For WMoSe4 (single layer), we search for the strain along the line at right angles to a shortest lattice vector under uniaxial stress that gives a band gap of 1.51 eV within 0.01 eV. The calculations use PBE in PySCF. A relaxation with PBEsol provides the crystal structures used here. Only the settings 0, +1.2, +2.4 and +3.6 % are open to calculation.

We start at +1.2 % and obtain 1.55 eV. The value is too high. With only one run we cannot tell the direction, so we try +3.6 % as well and obtain 1.46 eV.

A straight line through the two latest results crosses the target near +2.3 %. We therefore calculate at +2.4 %, the nearest setting, and get 1.51 eV. This lies within the tolerance of the target, so the search ends.

The runs described so far appear in the following table in the order of their completion.

```
strain (%)  band gap (eV)
1.2                  1.55
3.6                  1.46
2.4                  1.51
```